Tuning the transverse strain of NiSe (P4_2/mmc) by strain along [001] under uniaxial stress

For NiSe (P4_2/mmc), the strain along [001] under uniaxial stress that gives a transverse strain of 1.2 %, within 0.2 %, is sought with PBEsol calculations in Quantum ESPRESSO 7.5. Available settings for runs: -3, -1.5, +1.5 and +3 %, and none in between.

At +3 %, the result is -1.7 %. Because a crystal that is stretched in one direction usually shrinks across it, a value that is too low points to +1.5 %. That setting gives -0.8 %. On a straight line through the last two points, the target lies at about -1.8 %. A run at the nearest setting, -1.5 %, gives 0.8 %. The step helped but fell short. A run further on, at -3 %, yields 1.7 %. No setting meets the target of 1.2 %. It lies between the results of the neighbouring settings -3 % and -1.5 %, but neither is within tolerance. The closest is -1.5 %, at 0.8 %. A straight line between the two results reaches the target at about -2.2 %.

Table of runs, in order of execution:

<table>
<tr><th>strain (%)</th><th>transverse strain (%)</th></tr>
<tr><td>3</td><td>-1.7</td></tr>
<tr><td>1.5</td><td>-0.8</td></tr>
<tr><td>-1.5</td><td>0.8</td></tr>
<tr><td>-3</td><td>1.7</td></tr>
</table>